Which share of S replaced by Se gives ReW2MoS8 (single layer) the lattice parameter b we want

So for ReW2MoS8 (single layer), we're looking for the share of S replaced by Se where the lattice parameter b comes out at 10.90 Å, within 0.02 Å. The runs are PBEsol, done in the unnamed code. Runs are possible at 0, 12.5, 50, 87.5 and 100 %. That's the full list.

Start with 50 %. It comes out at 11.01 Å.

We're above the target. Which way to move? One run can't say. So we try 0 %, and get 10.83 Å.

A linear estimate from the last two runs says about 19 %. Closest available is 12.5 %. It gives 10.91 Å.

That is close enough to 10.90 Å. The search is done after three runs.

The table below lists every run so far, in order.

| share replaced (%) | b (Å) |
|---|---|
| 50 | 11.01 |
| 0 | 10.83 |
| 12.5 | 10.91 |